The task is to find the pressure at which TaBrN (P3m1) has a volume per atom of 16.364 Å³, to within 0.050 Å³. The answer is sought through PBE+D3(BJ) calculations in VASP. Runs can be performed only at 0, 1.5, 3 and 4.5 GPa.

A first run at 1.5 GPa gives 16.695 Å³. The value so far is too high. Since pressure lowers the volume per atom, the next setting is 4.5 GPa, which gives 16.066 Å³. From the last two runs, a linear estimate puts the target at about 3.1 GPa. At 3 GPa, the nearest setting to this, the result is 16.352 Å³. That result lies within the tolerance, and the search is complete.

The following table gives every run, in the sequence in which it was performed.

| pressure (GPa) | volume per atom (Å³) |
|---|---|
| 1.5 | 16.695 |
| 4.5 | 16.066 |
| 3 | 16.352 |